### A screen of crystals of space group Cm by effective hole mass

Which of 12 crystals of space group Cm has an effective hole mass of 0.19 mₑ, within 0.03 mₑ? This is answered by calculating the effective hole mass of one candidate at a time, with r2SCAN in VASP 6.6.1.

Earlier calculations give the band gap for every candidate, as shown in the following table.

```
candidate     band gap (eV)
SnPb5Se3S3              0.5
AlInB2N4                1.4
ZnBeHgTe3               1.3
GaIn5As3P3              0.6
Al3Ga2In3P8             1.7
Al6As5P                 1.8
YSc4Al2N7               0.8
GaAl3As4                1.5
Ge3SnTe4                0.6
AlGaIn3As3P2            0.9
Cd2Bi2S4IBr             2.1
Zn2CdTe2Se              1.2
```

Among crystals of space group Cm, earlier results suggest that a larger band gap mostly goes with a larger effective hole mass. The search uses this to choose the next candidate.

For the first candidate, Al6As5P, the calculation gives 0.28 mₑ. The last result is too high, so a crystal with a smaller band gap is next: Al3Ga2In3P8, whose band gap is 1.7 eV. It gives 0.29 mₑ. Al3Ga2In3P8 did not follow the rule of thumb: its result lies further from the target. The band gap is therefore not all that matters. The search goes on. To bring the result down, the search picks a crystal with a smaller band gap: GaAl3As4 (1.5 eV). It gives 0.27 mₑ. To bring the result down, the search picks a crystal with a smaller band gap: AlInB2N4 (1.4 eV). It gives 0.97 mₑ. Contrary to the rule of thumb, AlInB2N4 moved the result away from the target. The band gap alone does not decide the outcome, and the search goes on. To bring the result down, the search picks a crystal with a smaller band gap: SnPb5Se3S3 (0.5 eV). It gives 0.16 mₑ. It matches the target of 0.19 mₑ, so the search ends here.